This search looked for the biaxial strain in the plane normal to [001] at which TiSi2 (Fddd) had a volume per atom of 15.33 Å³, within 0.10 Å³. All runs used PBE in the unnamed code. Runs were limited to -4.81, -0.52, 0, +0.9, +2.23, +3.24, +3.56 and +4.91 %, and the answer was sought among these settings only.

The search began with a run at 0 % and a result of 14.18 Å³. The value at that point was too low. Since stretching a crystal usually gives it more volume, the next run used +0.9 %, which gave 14.39 Å³. A linear estimate from the last two runs put the target at about +4.93 %, so we ran at +4.91 %, the closest setting available. It gave 15.39 Å³. The value fell within the tolerance around the target of 15.33 Å³, which ended the search.